To find the biaxial strain in the (11-20) plane at which the density of Ir (hcp) comes to 21.63 g/cm³, give or take 0.08 g/cm³, I did a series of MACE-MPA-0 runs in MACE. Runs are possible at -3, -1.5, 0, +1.5 and +3 % and at no other settings.

I began with 0 % and got 22.10 g/cm³. The result so far is too high. Since stretching a crystal usually lowers its density, I moved to +3 %, which gives 21.25 g/cm³. By a straight line through the two latest results the target lies at about +1.7 %. At +1.5 %, the closest available, I get 21.68 g/cm³. That is within the tolerance, so the search ends here.